Which of these 16 crystals of space group Cm has a shear modulus of 56.2 GPa, within 3.0 GPa? I calculated the shear modulus one candidate at a time with PET-OMAD-S in UPET.

We already have the mean nearest-neighbour distance for all candidates from earlier calculations:

```
candidate     mean nearest-neighbour distance (Å)
Si3Ge2Sn3C4                                2.0490
In5Bi2AsP2                                 2.6325
ZnCd4Se3S2                                 2.4891
MgCd5Te3Se2S                               2.6320
AlIn2AsP2                                  2.4550
TaAl7CuW2                                  2.6215
Be3Cd5Te8                                  2.5791
Zr2SiGe3N8                                 1.9356
GaIn3N4                                    2.0519
MgZn3O4                                    1.9688
Al3In3As2P4                                2.4208
GaIn4BAs6                                  2.4267
AlGaIn4P6                                  2.4596
Al2Ga3Sb4As                                2.5774
LiGaSeS                                    2.2925
GaIn4Sb3P2                                 2.5603
```

Past results on crystals of space group Cm point one way. A larger mean nearest-neighbour distance usually comes with a lower shear modulus, and that helps decide what to try.

First candidate: GaIn4Sb3P2. Its shear modulus comes out at 22.8 GPa. The result is below the target, so the next candidate should have a smaller mean nearest-neighbour distance. LiGaSeS has 2.2925 Å and comes out at 15.9 GPa. With LiGaSeS, the result moved off target despite its mean nearest-neighbour distance. The search goes on. We are below the target, so I chose Zr2SiGe3N8, which has a smaller mean nearest-neighbour distance (1.9356 Å). The calculation gives 85.3 GPa. The last two results, joined by a straight line, point to a mean nearest-neighbour distance of about 2.0853 Å. Among the candidates left, GaIn3N4 is nearest, with 2.0519 Å, and gives 58.1 GPa. This crystal fits the target of 56.2 GPa. The search ends here.